The question was at which biaxial strain in the (001) plane GaAs (zinc blende) would have a density of 5.51 g/cm³, to within 0.02 g/cm³. Calculations with Tersoff in LAMMPS were used to answer it. We were able to run the calculations at -4.5, -3, -1.5 and 0 % and at no other settings.

The search began at 0 %, with a result of 5.32 g/cm³. At this point the value was too low. From physics, stretching a crystal usually lowers its density. Following this, -1.5 % was run next and gave 5.42 g/cm³. From a straight line through the two most recent runs, the target lay at about -2.9 %. The next run was made at -3 %, the nearest available setting, and gave 5.52 g/cm³. As this was close enough to 5.51 g/cm³, the search was finished.